For 11 crystals of space group P4mm that contain germanium, the net spin moment per atom is calculated with PBEsol in VASP 6.6.1, candidate by candidate, until one reaches 1.393 μB within 0.050 μB. Values of the mean nearest-neighbour distance, known from earlier calculations, are available for every candidate:

| candidate | mean nearest-neighbour distance (Å) |
|---|---|
| Co2NiPtSi2Ge2 | 2.36 |
| Mn2Al2SiGe | 2.45 |
| EuIn2SiGe | 2.82 |
| Ni2Ru2SiGe | 2.35 |
| NiIrRuGe | 2.55 |
| V2Mn2SiGe | 2.37 |
| PtRuSiGe | 2.48 |
| CoPdSiGe | 2.41 |
| EuIn2Ge2 | 2.84 |
| Mn3GaCo3Ge | 2.43 |
| CoIr3Si2Ge2 | 2.43 |

The choice of candidate follows a trend from earlier results for crystals of space group P4mm that contain germanium: where the mean nearest-neighbour distance is larger, the net spin moment per atom is mostly larger as well. The search starts with Ni2Ru2SiGe, which gives 0.231 μB. With the value too low, EuIn2SiGe follows, with a larger mean nearest-neighbour distance of 2.82 Å. It yields 1.377 μB. This crystal is the one that was looked for, and the search ends after two runs.